Calculations with LDA in CP2K 2026.2 are performed on one candidate at a time to find which of 11 crystals with the Heusler structure has a lattice parameter a of 5.7737 Å, within 0.0600 Å. The table below lists the known mean atomic mass of each candidate.

| candidate | mean atomic mass (u) |
|---|---|
| YCdAg2 | 104 |
| Ti2MnCr | 51 |
| LaAlHg2 | 142 |
| Y2ZnHg | 111 |
| ZrZnCu2 | 71 |
| MnNi2Sn | 73 |
| Ni2AgSi | 63 |
| MnCo2Si | 50 |
| Ti2AlMo | 55 |
| MnNi2Ge | 61 |
| MnNi2Si | 50 |

Among crystals with the Heusler structure, a higher mean atomic mass has been found in earlier results to go mostly with a larger lattice parameter a, and the selection was guided accordingly.

The first crystal examined is MnNi2Si, and its lattice parameter a is 5.5614 Å.

The value is too low, and MnNi2Ge, having a higher mean atomic mass of 61 u, is therefore examined. It gives 5.6476 Å.

A linear estimate from the two most recent results suggests a mean atomic mass of roughly 77 u. The closest candidate left is MnNi2Sn, at 73 u, which yields 5.8960 Å.

The result lies above the target. Accordingly, Ni2AgSi, whose mean atomic mass of 63 u is lower, is calculated next and gives 5.7517 Å.

The target of 5.7737 Å is reached within the tolerance, and the search was completed after four runs with this crystal.